This search goes through 11 crystals of three elements to find a transverse speed of sound of 3.907 km/s, within 0.060 km/s. We calculate the transverse speed of sound with MACE-MPA-0+D3(BJ) in MACE for one crystal at a time.

The following table shows the mean atomic mass, known in advance for every candidate.

```
candidate     structure  mean atomic mass (u)
ZnSiO3             C2/m                  28.3
Na2GeS3          Cmc2_1                  35.8
ScIn3O6              R3                  48.5
GaIn3As4           Amm2                  89.2
Li8SnO6          P6_3cm                  18.0
Zr3Si3N8             Pm                  33.6
GaAlAs2          Pmn2_1                  61.6
Y2Se2O             Pnma                  70.4
Hf3Si3N8             C2                  52.3
In2BP3             Imm2                  55.6
TiNiSi     half-Heusler                  44.9
```

To choose among the candidates, the search uses what earlier results show for crystals of three elements, namely that a higher mean atomic mass mostly comes with a lower transverse speed of sound. For ScIn3O6, the first candidate, the calculated transverse speed of sound is 3.230 km/s. Too low, so we pick a crystal with a lower mean atomic mass, namely ZnSiO3 at 28.3 u. It yields 3.319 km/s. The value falls short, so the search moves to a lower mean atomic mass. Li8SnO6, at 18.0 u, returns 3.865 km/s. That matches the target of 3.907 km/s, and the search stops after three runs.